Solution sheet: shear modulus of crystals that contain tantalum

Which of 9 crystals that contain tantalum has a shear modulus of 70 GPa, within 5 GPa? The shear modulus is calculated for one candidate at a time, with PET-OMat-S in UPET 0.3.1.

Earlier calculations provide the formation energy. The table shows it for each candidate.

| candidate | formation energy (eV/atom) |
|---|---|
| Ta4V6GaSi (P-3m1) | −0.2551 |
| TiTaAl9Mo (Fmm2) | −0.3486 |
| Ta7NbC8 (C2/m) | −0.6256 |
| TaNbVN3 (P-6m2) | −1.1401 |
| TaNb2CN2 (P3m1) | −0.8913 |
| TiTaCu2 (P4/mmm) | 0.0545 |
| Ta2W3 (C2/m) | −0.0748 |
| TaNbNi6 (P4/mmm) | −0.1731 |
| TaIrRuGe (P4mm) | −0.3364 |

For crystals that contain tantalum, those with a higher formation energy mostly have a lower shear modulus. This guides the choice.

First candidate: TaNb2CN2. Result: 190 GPa. That is too high. So a crystal with a higher formation energy is next: TaNbNi6, with −0.1731 eV/atom. It gives 54 GPa. Draw a straight line through the last two results. It meets the target at a formation energy of about −0.2576 eV/atom. So we try Ta4V6GaSi, whose formation energy is −0.2551 eV/atom. It gives 70 GPa. This crystal fits. The search stops here.